Identifying a crystal with a prescribed transverse speed of sound among crystals of space group Pm-3m

To find a crystal among 14 crystals of space group Pm-3m whose transverse speed of sound equals 3.704 km/s within 0.100 km/s, we calculated the transverse speed of sound candidate by candidate using PBEsol in the unnamed plane-wave code.

The following table gives, for each candidate, the mean nearest-neighbour distance known from earlier calculations.

| candidate | mean nearest-neighbour distance (Å) |
|---|---|
| La3InO | 2.714 |
| WO | 2.050 |
| Ti4O | 2.224 |
| Sr3PbO4 | 2.567 |
| VBe3O4 | 1.938 |
| Hf4O | 2.409 |
| La4Se3S | 2.985 |
| Ca3NbO4 | 2.313 |
| Ti3CdN | 2.239 |
| Ti4C3N | 2.135 |
| Zr4C3N | 2.320 |
| Sc3InO | 2.378 |
| Y3InO | 2.555 |
| Lu3MgO | 2.515 |

For crystals of space group Pm-3m, a larger mean nearest-neighbour distance has mostly been found alongside a lower transverse speed of sound in earlier results, which informed the order in which candidates were examined.

1. The search started with Lu3MgO, whose transverse speed of sound comes out as 2.460 km/s.
2. The value falls short of the target, and we therefore selected Ti3CdN, whose mean nearest-neighbour distance of 2.239 Å is smaller. Its calculation gives 3.743 km/s.

With agreement within the tolerance, this crystal is the one sought, found after two runs.